Finding the strain along [100] under uniaxial stress that gives TaNbC2 (Cm) a desired density

We want to find the strain along [100] under uniaxial stress at which TaNbC2 (Cm) has a density of 11.112 g/cm³, to within 0.020 g/cm³, using PBE calculations in VASP 6.6.1. Calculations are available only at the following settings: -4.5, -3, -1.5 and 0 %.

The search opens with a run at −4.5 %, which gives 11.231 g/cm³. The value so far is too high. Since stretching a crystal usually lowers its density, the next setting to try is −1.5 %, which gives 11.074 g/cm³. The runs at −4.5 % and −1.5 % fall on either side of the target. A run at −3 %, between the two, gives 11.155 g/cm³. Between −3 % and −1.5 % the result passes through 11.112 g/cm³, but no available setting lies close enough to it. The best we can offer is −1.5 %, which gives 11.074 g/cm³. If the results change linearly between the two settings, the target would be met at about −2.2 %.